I ran rev-vdW-DF2 in VASP to find the biaxial strain in the (100) plane at which SnCl2 (Pnma) reaches a volume per atom of 26.8 Å³. The tolerance was 0.1 Å³. I can only run it at 0, +1.5, +3 and +4.5 %.

At 0 %, the first result is 25.9 Å³.

The current value is too low. The relevant fact here is that stretching a crystal usually gives it more volume. Following it, the next setting is +3 %. That run gives 26.8 Å³. That result meets the target within the tolerance. No further runs are needed.